I ask which of 11 crystals of the Cu3Au type has a maximum zone-centre phonon frequency without LO shift of 219 cm⁻¹, within 5 cm⁻¹, and calculate the maximum zone-centre phonon frequency without LO shift for one candidate at a time with LDA in the unnamed code. Known beforehand is the mean atomic mass of each candidate. It is listed here.

| candidate | mean atomic mass (u) |
|---|---|
| GaAg3 | 98.3 |
| AlPt3 | 153.1 |
| FePt3 | 160.3 |
| TaPt3 | 191.5 |
| Ni3Cu | 59.9 |
| GaPt3 | 163.7 |
| CrPt3 | 159.3 |
| GaNi3 | 61.5 |
| GaCu3 | 65.1 |
| TiPt3 | 158.3 |
| NbPt3 | 169.5 |

I choose candidates with the help of earlier results for crystals of the Cu3Au type: in these, the mean atomic mass and the maximum zone-centre phonon frequency without LO shift mostly move in opposite directions, so a higher mean atomic mass points to a lower maximum zone-centre phonon frequency without LO shift.

1. The first candidate is NbPt3, and its maximum zone-centre phonon frequency without LO shift comes out as 174 cm⁻¹.
2. Too low. I therefore pick GaAg3, whose mean atomic mass is lower at 98.3 u, and obtain 179 cm⁻¹.
3. To bring the value up I take Ni3Cu, whose mean atomic mass of 59.9 u is lower. It yields 307 cm⁻¹.
4. The value exceeds the target. Next comes GaCu3, with a higher mean atomic mass of 65.1 u, and it gives 244 cm⁻¹.

After four runs, I have not found a suitable crystal. The results and the search rule place the mean atomic mass of the wanted crystal between 65.1 u and 98.3 u, and no candidate left untried lies in that interval. The nearest value I obtained was 244 cm⁻¹, for GaCu3.